We search for the pressure that brings the density of CsBr (CsCl type) to 5.5 g/cm³. The tolerance is 0.1 g/cm³. All runs use PBEsol in Quantum ESPRESSO. The settings available for runs are 0, 2, 4 and 8 GPa, and no others.

The search begins with a run at 0 GPa, which gives 4.6 g/cm³.

The current value is too low. The next setting follows from physics, because pressure raises the density. We choose 2 GPa. It yields 5.1 g/cm³.

The last two runs, joined by a straight line, hit the target near 3.6 GPa. The closest available setting is 4 GPa, which gives 5.5 g/cm³.

This is within the tolerance of the target, 5.5 g/cm³. The search ends here, after three runs.